With PBE in VASP 6.6.1, 10 crystals that contain tin are calculated one at a time until a band gap within 0.050 eV of 0.303 eV is found.

For each candidate, the formation energy is already available from previous calculations, as follows.

\begin{tabular}{lr}
\hline
candidate & formation energy (eV/atom) \\
\hline
FeCu2SnS4 (I-42m) & -0.337 \\
BaSrCaMgSn2O8 (P3m1) & -2.200 \\
MoSnBr2N2 (P-6m2) & 0.039 \\
Zn3Sn2PbAs2P4 (I2\_12\_12\_1) & -0.131 \\
HfTi2Ni3Sn3 (Imm2) & -0.558 \\
SrZnSn2O6 (P4/mmm) & -1.510 \\
Si9Sn (I-4m2) & 0.063 \\
In3CuAg2Sn2 (Pm) & 0.044 \\
SrSn2PbO6 (Pmn2\_1) & -1.809 \\
MgSnN2 (Ima2) & 0.033 \\
\hline
\end{tabular}

Among crystals that contain tin, earlier calculations indicate that a higher formation energy usually goes with a smaller band gap, and the search is guided accordingly.

1. Candidate 1: MoSnBr2N2. Result: 0.000 eV.
2. Too low. Moving to a lower formation energy, the search takes FeCu2SnS4, whose formation energy is −0.337 eV/atom, and obtains 0.000 eV.
3. Below target. Next: SrZnSn2O6, lower formation energy (−1.510 eV/atom). Result: 0.326 eV.

This crystal is therefore the one sought, and no further candidates are examined.